## Choosing the biaxial strain in its plane for a set minimum direct gap in As2Te3 (single layer)

The question is which biaxial strain in its plane brings the minimum direct gap of As2Te3 (single layer) to 0.82 eV within 0.01 eV. It is answered by runs with PBEsol in GPAW. The available settings are limited to -0.8, 0, +0.8 and +1.6 %.

The first run is at -0.8 % and gives 0.85 eV. The first run used a setting at one end of the range. Its value was too high. Only settings on one side remain. The next run uses +0.8 %. It gives 0.80 eV. A linear estimate from the last two runs puts the target at about +0.16 %. The closest setting on offer is 0 %. It gives 0.83 eV. This lies within the tolerance. The search ends after three runs.